This brief records a search for the share of Ta replaced by Zr that brings the lattice parameter a of TaC (rock salt) to 4.4842 Å, to within 0.0100 Å, using PBE as implemented in VASP. Results can be obtained at 0, 25, 50, 75 and 100 %. Intermediate or additional settings are not available.

At 50 %, the initial calculation yields 4.5834 Å.

The value exceeds the target, and one run alone does not indicate the direction of change. A second run at 75 % yields 4.6437 Å.

A linear estimate from the last two results places the target near 9 %. At 0 %, the closest setting available, the value is 4.4786 Å.

The target of 4.4842 Å is met at 0 %, with 4.4786 Å. The search took three runs.